Crystals of space group Pm: screening by minimum optical phonon frequency

This section searches 12 crystals of space group Pm for one whose minimum optical phonon frequency is 90.4 cm⁻¹, within 2.0 cm⁻¹. Each candidate is calculated separately with SevenNet-0 in SevenNet 0.13.0. The table below lists the bulk modulus of each candidate as obtained in earlier calculations.

| candidate | bulk modulus (GPa) |
|---|---|
| GeSn2N4 | 93.97 |
| Ni8SiGe7 | 135.66 |
| Cs2PNO6 | 13.96 |
| HfCo2NiSi4 | 151.69 |
| PdPt2IrSi4 | 140.37 |
| CuAg2Sn | 83.48 |
| CaZnCd2O4 | 87.79 |
| NiPdRu2Si4 | 180.02 |
| CoPdSi | 188.22 |
| TiTaSiGe | 146.07 |
| CoPt3Si3Ge | 163.62 |
| Mg3Ni4Si3 | 106.61 |

Previous results for crystals of space group Pm show bulk modulus and minimum optical phonon frequency rising together in most cases, those with a higher bulk modulus having a higher minimum optical phonon frequency. This was used to direct the search.

1. The first candidate is TiTaSiGe, with a calculated minimum optical phonon frequency of 74.0 cm⁻¹.
2. To raise the result, a candidate with a higher bulk modulus is selected: NiPdRu2Si4 (180.02 GPa), giving 90.7 cm⁻¹.

Its value lies within the tolerance, and it is thus the crystal sought.